This search uses LDA in CP2K to find out at which pressure the density of NaMoS3 (cubic perovskite) comes to 3.72 g/cm³, within 0.01 g/cm³. The available settings are limited to 0, 1.5, 3 and 6 GPa.

The search opens with a run at 3 GPa. The result is 3.63 g/cm³.

The value so far is too low. Since pressure raises the density, the next run uses 6 GPa, which gives 3.72 g/cm³. This result is within tolerance, and the search is done.